We want the share of Ni replaced by Cu at which CoNi6Pt (P4/mmm) has a density of 10.659 g/cm³, with a tolerance of 0.004 g/cm³. Each run is a PBE calculation in the unnamed plane-wave code. Only the following settings can be used in a run: 0, 16.7, 66.7, 91.7 and 100 %.

Starting at 0 %, the calculation gives 10.864 g/cm³. The result of the first run, made at the edge of the range of settings, was above the target. This leaves settings on one side only. Of these, 16.7 % is run next, with the result 10.843 g/cm³. That was a step in the right direction, though not far enough. At 66.7 %, further on, the result is 10.727 g/cm³.

The direction was right, but the step was too small. A run at 91.7 %, further in the same direction, gives 10.668 g/cm³. The result moved toward the target but did not reach it. So we go further, to 100 %, and get 10.659 g/cm³. This is within the tolerance, so the search ends.

The following table summarizes every run above, listed in the sequence in which it was done.

| share replaced (%) | density (g/cm³) |
|---|---|
| 0 | 10.864 |
| 16.7 | 10.843 |
| 66.7 | 10.727 |
| 91.7 | 10.668 |
| 100 | 10.659 |